## Screening crystals of space group Cmmm that contain nitrogen by volume per atom

The task is to find which of 12 crystals of space group Cmmm that contain nitrogen has a volume per atom of 10.748 Å³, within 0.200 Å³. We calculate the volume per atom for one candidate at a time with SevenNet-0 in SevenNet. The table below lists the mean atomic mass of each candidate, which is already known.

```json
[
  {"candidate": "TaBrN", "mean atomic mass (u)": 91.6},
  {"candidate": "Sc2GaInN4", "mean atomic mass (u)": 41.3},
  {"candidate": "YAlIn2N4", "mean atomic mass (u)": 50.2},
  {"candidate": "Hf4CN3", "mean atomic mass (u)": 96.0},
  {"candidate": "HfV3N4", "mean atomic mass (u)": 48.4},
  {"candidate": "ZrNb5N6", "mean atomic mass (u)": 53.3},
  {"candidate": "Ti6CN5", "mean atomic mass (u)": 30.8},
  {"candidate": "Zr3HfN4", "mean atomic mass (u)": 63.5},
  {"candidate": "YGa7N8", "mean atomic mass (u)": 43.1},
  {"candidate": "YAl7N8", "mean atomic mass (u)": 24.4},
  {"candidate": "YIn7N8", "mean atomic mass (u)": 62.8},
  {"candidate": "Sc2InBN4", "mean atomic mass (u)": 33.9}
]
```

Earlier results for crystals of space group Cmmm that contain nitrogen show that those with a higher mean atomic mass mostly have a larger volume per atom. We use this to guide the choice. The search begins with TaBrN. Its volume per atom is 17.102 Å³. Too high. We pick YAl7N8, whose mean atomic mass is lower at 24.4 u, and obtain 9.266 Å³. The last two results give a linear estimate of about 37.1 u for the mean atomic mass. Of the crystals still left, Sc2InBN4 is closest at 33.9 u. Its result is 10.701 Å³. This crystal meets the target of 10.748 Å³ within the tolerance, so we stop after three runs.